## Adjusting biaxial strain in the (010) plane to reach a target maximum zone-centre phonon frequency without LO shift in Si3Ge (Pmn2_1)

For Si3Ge (Pmn2_1), the biaxial strain in the (010) plane is sought at which the maximum zone-centre phonon frequency without LO shift equals 505.8 cm⁻¹ to within 2.0 cm⁻¹. The maximum zone-centre phonon frequency without LO shift is calculated with PBEsol using VASP 6.6.1. It should be recorded that runs were possible at -1.5, 0, +1.5 and +3 % and at no other settings.

The initial run at 0 % returned 493.7 cm⁻¹. As the value is too low and the direction is not yet known, a second point was calculated at +1.5 %. The result was 482.8 cm⁻¹. A linear estimate from the last two results places the target near -1.7 %. The run at -1.5 %, the closest setting available, gave 506.5 cm⁻¹. The result agrees with the target of 505.8 cm⁻¹ within the tolerance, so no further runs are needed. The search took three runs.